Target: a distance to the site's neighbours of 2.149 Å for Ti3InC (Pm-3m), within 0.002 Å. The setting varied is share of Ti replaced by Ta, and each run is carried out with PBEsol in VASP 6.6.1. The workflow supports runs at the following settings only: 0, 4.17, 8.33 and 16.67 %.

A first calculation at 16.67 % returns 2.158 Å. The first run used a setting at the end of the available range, and its result was too high. Only settings on one side therefore remain, and the next to try is 8.33 %, which gives 2.155 Å. Since the value has moved towards the target but not reached it, 0 % is tried next, with a result of 2.100 Å. The target lies between the results at 0 % and 8.33 %, so the next run is at 4.17 %, between the two. It gives 2.149 Å. This meets the target of 2.149 Å within the tolerance, which concludes the search.